**Selecting one of the crystals that contain indium by its band gap**

The search covers 13 crystals that contain indium. The goal is a band gap within 0.060 eV of 1.922 eV, computed with rev-vdW-DF2 in CP2K for one candidate after another. The geometries come from a prior relaxation with PBEsol.

Known values of mean atomic mass for all candidates:

| candidate | structure | mean atomic mass (u) |
|---|---|---|
| GaIn3N4 | Cm | 58.8 |
| GaIn3Te4 | P-1 | 115.6 |
| LiInSe2 | I-42d | 69.9 |
| Al3GaIn2P6 | Cm | 47.2 |
| InAuTeSe | P4mm | 129.6 |
| InCuAg2 | P3m1 | 98.5 |
| Sc2AlIn2N5 | R3m | 41.7 |
| AlInP2 | R3m | 50.9 |
| ScAlIn2N4 | Cmmm | 44.7 |
| InCuSe2 | I-42d | 84.1 |
| ScAl2InN4 | Cmmm | 33.7 |
| ScInN2 | C2/m | 46.9 |
| AlGaInN3 | P4mm | 42.3 |

Among crystals that contain indium, a higher mean atomic mass has mostly gone with a smaller band gap in earlier results, and the search uses this. The search starts with Sc2AlIn2N5, which yields 0.975 eV. The last result is below the target, so ScAl2InN4 follows, whose mean atomic mass of 33.7 u is lower. It yields 1.880 eV. This crystal is the match, and the search concludes.